Candidate by candidate, r2SCAN+SOC calculations in the unnamed plane-wave code test 12 crystals that contain copper for a mean nearest-neighbour distance within 0.0090 Å of 2.5518 Å.

For each candidate, the table lists the mean atomic mass, which is known beforehand.

| candidate | structure | mean atomic mass (u) |
|---|---|---|
| InCu2Ag | F-43m | 87 |
| CuAuPdSn2 | P3m1 | 121 |
| Cd2Cu | antifluorite | 96 |
| CuScO2 | R-3m | 35 |
| CuPt8 | I4/mmm | 180 |
| V7Cu | Im-3m | 53 |
| AlCu5 | P-62m | 57 |
| CuAuSn | I4/mmm | 126 |
| HfTaCu2 | P-6m2 | 122 |
| TiCu2 | Cmcm | 58 |
| La2CuAu | P4/mmm | 135 |
| TaAlCu2 | P4/mmm | 84 |

In earlier results for crystals that contain copper, candidates whose mean atomic mass is higher mostly have a mean nearest-neighbour distance that is larger. This guides which one the search tries.

We begin with CuAuPdSn2, which gives 2.6792 Å.

Too high. We turn to Cd2Cu, whose mean atomic mass is lower at 96 u, and obtain 2.6887 Å.

Here the rule of thumb fails: Cd2Cu lands further from the target, and the mean atomic mass proves only a rough guide. The search continues. To bring the value down, we try TaAlCu2, with a mean atomic mass of 84 u, which is lower. It returns 2.5749 Å.

That is too high, so we pick a crystal with a lower mean atomic mass: TiCu2, with 58 u. It gives 2.5607 Å.

The result meets the target of 2.5518 Å, so this crystal is the answer.